### The pressure needed for a chosen volume per atom in Li4GaBSb2 (R-3m)

The question is at which pressure the volume per atom of Li4GaBSb2 (R-3m) reaches 15.158 Å³, within 0.100 Å³. We answer it with PBE calculations in the unnamed plane-wave code. The settings we can actually compute are 0, 1.5, 3 and 6 GPa, and no others.

At 0 GPa the result is 17.282 Å³. We are too high at the moment. We know that pressure lowers the volume per atom. That points to 1.5 GPa, which gives 16.616 Å³. A straight line through the last two runs reaches the target at about 4.8 GPa. The nearest available setting is 6 GPa, and it gives 15.172 Å³. That is within the tolerance, so the search stops here.